## Finding the biaxial strain in its plane that gives ReMoS4 (single layer) a chosen density of states near the Fermi level

At which biaxial strain in its plane does ReMoS4 (single layer) have a density of states near the Fermi level of 0.529 states/eV per atom, within 0.004 states/eV per atom? Calculations with PBE in VASP provide the answer. It is worth keeping in mind that the runs are limited to a fixed set of settings, namely -1.5, -0.75, 0, +0.75 and +1.5 %.

We start at +0.75 % and obtain 0.583 states/eV per atom. We are above the target, and with only one run the way forward is not clear. At +1.5 % the value is 0.592 states/eV per atom.

We moved away from the target, so we turn round and try 0 %, on the other side, which gives 0.555 states/eV per atom. A linear estimate based on the last two runs places the target at roughly -1.05 %. At -0.75 %, the closest setting we can use, the result is 0.528 states/eV per atom. This is within the tolerance of the target, so the search ends here.